The aim was to find the biaxial strain in the (001) plane at which the density of Sb2S3 (C2/m) reached 4.72 g/cm³ within 0.01 g/cm³. This was determined from PBE+D3(BJ) calculations in the unnamed plane-wave code. The grid of settings comprised -3, -1.5, 0, +1.5 and +3 % only.

At +3 %, the initial calculation yielded 4.61 g/cm³.

The value obtained so far was too low. Since stretching a crystal usually lowers its density, the next run used 0 %, which gave 4.72 g/cm³. This lay close enough to the target of 4.72 g/cm³, and the search stopped after two runs.